### Finding a target effective electron mass among crystals that contain silicon

We look for an effective electron mass of 0.371 mₑ, within 0.010 mₑ, among 11 crystals that contain silicon. Each candidate is calculated in turn with PBE in GPAW. All structures used here come from an earlier relaxation with PBEsol. For each candidate, the minimum direct gap is already available from earlier work. The table lists them.

```
candidate	minimum direct gap (eV)
ZnSiS3 (Cc)	2.7
Li2SiN2 (I4/mmm)	1.9
Si3SnC4 (Cm)	2.3
SiPbS4 (I-4)	1.0
Si2SnO6 (C222)	3.3
Si3Ge2PbN8 (Pm)	1.5
Zn3CdSiSnO8 (R3m)	1.2
ZrSiO4 (F-43m)	4.9
ZrSiO4 (I4_1/amd)	5.0
Mg4SiSnO8 (P3m1)	3.0
TiSiC2 (P6_3mc)	1.0
```

For crystals that contain silicon, earlier results suggest that minimum direct gap and effective electron mass rise together: a larger minimum direct gap usually means a larger effective electron mass. This is how the candidates are chosen.

First calculated: ZnSiS3, giving 0.627 mₑ.

Too high, so a smaller minimum direct gap is wanted next. Si3SnC4, with 2.3 eV, gives 0.369 mₑ.

So this crystal meets the target 0.371 mₑ, and no further candidates need to be checked.